**Search over biaxial strain in the (001) plane for the mean nearest-neighbour distance of Ti3W3C5 (Cm)**

Question: at which biaxial strain in the (001) plane does the mean nearest-neighbour distance of Ti3W3C5 (Cm) reach 2.065 Å, within 0.001 Å? The answer is obtained from PBEsol calculations in the unnamed code. Calculations are available only at 0, +0.8, +1.6 and +2.4 %.

The search begins at 0 % with a result of 2.061 Å.

The result is too low. The next setting, +1.6 %, was taken on the side indicated by the fact that stretching a crystal usually moves its atoms apart. It gave 2.068 Å.

By a linear estimate from the two latest runs, the target lies at about +0.91 %. The run is made at +0.8 %, the nearest possible setting, and gives 2.065 Å.

This is within the tolerance of the target, and the search ends.